### Target lattice parameter c of Mg (hcp): scan over pressure

This search looked for the pressure at which Mg (hcp) had a lattice parameter c of 5.13 Å, within 0.01 Å. All runs used MEAM in LAMMPS. Calculations were possible only at 0, 1.5, 3 and 6 GPa, so the search was restricted to these settings.

The first run, at 0 GPa, gave 5.20 Å.

The result was too high, and it is known that pressure usually shortens the lattice parameters. The search therefore moved to 1.5 GPa, which gave 5.13 Å.

This was within the tolerance, and the search ended there.